The exercise asked at which strain along [001] under uniaxial stress the mean nearest-neighbour distance of ZnHgSe2 (Cm) reached 2.5153 Å, within 0.0005 Å. Calculations with r2SCAN in the unnamed code were used to answer it. The available settings were -1, 0, +1 and +2 %, and no calculations were made between or beyond them.

Starting at 0 %, we found 2.5122 Å. At this stage the value was too low. It is known that stretching a crystal usually moves its atoms apart. The search therefore continued with +2 %, and the result was 2.5184 Å. Drawing a straight line through the last two results, we estimated the target at about +1.0 %. We ran at +1 %, the nearest available setting, and obtained 2.5156 Å. With the result inside the tolerance around the target of 2.5153 Å, the search finished after three runs.